The task is to find, among 14 films that contain lithium, a crystal with an electron affinity of 3.38 eV, give or take 0.10 eV. We compute the candidates one by one with LDA in Quantum ESPRESSO 7.5.

We already have the band gap of every candidate from earlier calculations. The table shows them.

| candidate | crystal structure | film | band gap (eV) |
|---|---|---|---|
| KLiNb2O6(0001) | – | 9 Å, K at the surface | 3.2 |
| Li5Br2Cl3(11-20) | R-3m | 7.2 Å | 4.6 |
| Li2TaNbN4(010) | C2/m | 6.1 Å | 1.5 |
| LiNb2HO6(0001) | – | 9 Å, H at the surface | 3.4 |
| Li2HfO3(100) | C2/m | 18.7 Å | 4.1 |
| Li2NbBiO6(11-20) | R-3 | 7.7 Å | 1.1 |
| LiAgS(100) | Cmcm | 4.5 Å | 2.3 |
| LiTaO3(11-20) | R3c | 5.1 Å | 3.9 |
| LiAsO3(11-20) | R-3 | 9.6 Å | 2.9 |
| LiSi2N3(110) | Cmc2_1 | 9.1 Å | 3.6 |
| Li3AlGa2O6(100) | C2/m | 12.9 Å | 2.2 |
| LiZrSiP(100) | P4/nmm | 3.5 Å | 0.4 |
| LiGaO2(11-20) | R-3m | 4.3 Å | 2.1 |
| LiZnSb(11-20) | P6_3mc | 4.3 Å | 0.9 |

Earlier results show a trend for films that contain lithium. A larger band gap usually comes with a smaller electron affinity. We choose candidates with this in mind.

For LiSi2N3(110), the first candidate, the electron affinity is 2.20 eV.

The value is below the target. We move to a smaller band gap and try LiAgS(100) (2.3 eV), which gives 3.48 eV.

LiAgS(100) meets the target with 3.48 eV. The search took two runs.